## The minimum direct gap of TiWO5 (Pmn2_1) as a function of thickness of a film with (100) faces

In this example, runs with PBE in the unnamed code are made at different settings of thickness of a film with (100) faces until the minimum direct gap of TiWO5 (Pmn2_1) lies within 0.050 eV of 2.377 eV. Only the settings 3.8, 5.7, 7.6 and 9.5 Å can be computed.

The search starts at 3.8 Å. The result there is 2.697 eV.

An extreme setting was used first, and the value it produced is above the target. Because no setting lies further out, the search proceeds inward to 7.6 Å, which gives 2.364 eV.

This is within the tolerance, so the search ends.